## Screening crystals of space group Pm-3m for longitudinal speed of sound

This section identifies which of 12 crystals of space group Pm-3m has a longitudinal speed of sound of 8.69 km/s, within 0.20 km/s. The longitudinal speed of sound is calculated for one candidate at a time with PBEsol in the unnamed code. Values of mean nearest-neighbour distance for the candidates, obtained in earlier calculations, are collected in the table below.

```
candidate  mean nearest-neighbour distance (Å)
Zn3CdO4                                 2.2008
Ca3PbF8                                 2.3851
ZrV3N4                                  2.1136
Y3AlO                                   2.5307
La4SeS3                                 2.9313
MgSc3O                                  2.4049
Cs3RbH4                                 3.0953
Y3InO                                   2.5555
Y3GaO                                   2.5135
Zr3TaC4                                 2.3015
VO                                      1.9365
Ti3TaC4                                 2.1677
```

The choice of candidates rests on a trend seen in earlier results for crystals of space group Pm-3m, where a larger mean nearest-neighbour distance mostly comes with a lower longitudinal speed of sound. For the first candidate, La4SeS3, the calculation gives 4.87 km/s. This is too low, so a crystal with a smaller mean nearest-neighbour distance is taken next: Zr3TaC4, whose mean nearest-neighbour distance is 2.3015 Å. It gives 7.78 km/s. By a linear estimate, the target corresponds to a mean nearest-neighbour distance of about 2.1046 Å. ZrV3N4, whose mean nearest-neighbour distance of 2.1136 Å is nearest among the remaining candidates, yields 9.04 km/s. A straight line through the last two results places the target at a mean nearest-neighbour distance of about 2.1658 Å. Of the remaining candidates, Ti3TaC4 comes closest (2.1677 Å) and gives 8.67 km/s. With its result inside the tolerance, this crystal is the one sought, and no further candidates are examined.